We want to know at which pressure the mean nearest-neighbour distance of Ni7Si2Ge2 (P3m1) comes to 2.2995 Å, allowing a deviation of 0.0020 Å. Calculations with r2SCAN in VASP give the answer. The runs can only be made at the following settings: 0, 3, 6 and 9 GPa.

The first run, at 6 GPa, gives 2.2882 Å.

At this point the value is too low. It is known that pressure usually brings the atoms closer together, so the search moves to 0 GPa. The result there is 2.3106 Å.

From the last two runs, a linear estimate gives about 3.0 GPa. The run at 3 GPa, the nearest setting available, yields 2.2990 Å.

With this result close enough to 2.2995 Å, the search ends after three runs.

The runs discussed above are gathered in the following table, listed in the order they were carried out.

```
pressure (GPa)  mean nearest-neighbour distance (Å)
6                                            2.2882
0                                            2.3106
3                                            2.2990
```